**How the share of Al replaced by La was adjusted to set the volume per atom of AlCuO2 (R-3m)**

The task was to find the share of Al replaced by La that brought the volume per atom of AlCuO2 (R-3m) to 18.5 Å³, within 0.4 Å³. Each run was a PBE+U calculation done in SIESTA 5.4.2. We could only run calculations at 0, 33.3, 66.7 and 100 %, so we limited the search to these settings.

As a starting point we chose 33.3 %. The result was 12.7 Å³.
Too low. One run did not tell us the direction, so we made a second one at 100 % and got 18.5 Å³.
Since this was close enough to the target of 18.5 Å³, no further runs were needed.